Which pressure gives Zn8SeS7 (P3m1) a minimum direct gap of 2.271 eV, within 0.040 eV? Runs with PBEsol in VASP 6.6.1 settle it. Runs are possible only at the following settings: 0, 5, 10, 15 and 20 GPa.

First run: 0 GPa, result 1.546 eV. Starting at the extreme setting left a value that is too low. Every remaining setting lies on one side. The next run uses 10 GPa and gives 1.959 eV. The step helped but not enough. Going further, to 20 GPa, gives 2.256 eV. This is within the tolerance of the target, so the search ends.